For TiSi5C6 (P3m1), we want to find the strain along [11-20] under uniaxial stress at which the uniaxial stress comes to 3.65 GPa, within 0.40 GPa. We answer this with calculations using PET-OMat-S in UPET 0.3.1. It helps to know from the start that runs are possible only at -1, -0.5, +0.5 and +1 % and at no setting in between.

As a starting point we choose +0.5 %, and the calculation gives 1.87 GPa. Let us use what we know from physics. The current value is too low, and more stretching needs more tensile stress. That points us toward +1 %, and the calculation gives 3.70 GPa. This run, at +1 %, gives 3.70 GPa and so meets the target. We are done after two runs.